### Adjusting biaxial strain in the (0001) plane to reach a given volume per atom in WMoS4 (R3m)

The biaxial strain in the (0001) plane that brings the volume per atom of WMoS4 (R3m) to 17.41 Å³ ± 0.05 Å³ is sought, using PBE+D3(BJ) in VASP 6.6.1. Runs are possible only at 0, +1, +2 and +3 %.

Run 1 is at 0 %: 17.27 Å³. The value is too low. Since stretching a crystal usually gives it more volume, the next run uses +2 %, which gives 17.78 Å³.

A linear estimate from the last two runs puts the target at about +0.5 %. The run at +1 %, the closest setting, gives 17.52 Å³. Look at 0 % and +1 %. No other setting lies between them. The target of 17.41 Å³ falls between their results. But both results miss the tolerance. So the search ends with +1 % as the closest, at 17.52 Å³. Drawing a straight line between the two results gives about +0.6 %.

The table below lists all runs described above, in the order in which they were made.

| strain (%) | volume per atom (Å³) |
|---|---|
| 0 | 17.27 |
| 2 | 17.78 |
| 1 | 17.52 |